Which of 9 crystals that contain oxygen has a mean nearest-neighbour distance of 2.208 Å, within 0.020 Å? To answer this, the mean nearest-neighbour distance is calculated with TM in VASP for one candidate after another.

Below is a table of the candidates and their known mean atomic mass.

```
candidate                  mean atomic mass (u)
CdO (rock salt)                              64
MgSiO3 (Cmcm)                                20
Ba2ZrTiO6 (Fm-3m)                            51
TeO2 (P4_12_12)                              53
CaO (rock salt)                              28
TiGeO3 (cubic perovskite)                    34
Si2N2O (Cmc2_1)                              20
Ba2ScTaO6 (Fm-3m)                            60
La4SnPb3O4 (I4mm)                           113
```

Among crystals that contain oxygen, a higher mean atomic mass has mostly gone together with a larger mean nearest-neighbour distance in earlier results, and the search uses this to choose the next candidate.

We start with Si2N2O, which gives 1.670 Å.

Since the value is too low, the next choice is CdO, with a higher mean atomic mass of 64 u. The result is 2.362 Å.

A straight line through the last two results puts the target at a mean atomic mass of about 54 u. Of the candidates left, TeO2 comes nearest, at 53 u, and it gives 1.913 Å.

A linear estimate puts the target at a mean atomic mass of about 60 u. Of the remaining crystals, Ba2ScTaO6 comes closest with 60 u, and its calculation gives 2.199 Å.

The result lies within the tolerance, which makes this the crystal the search set out to find.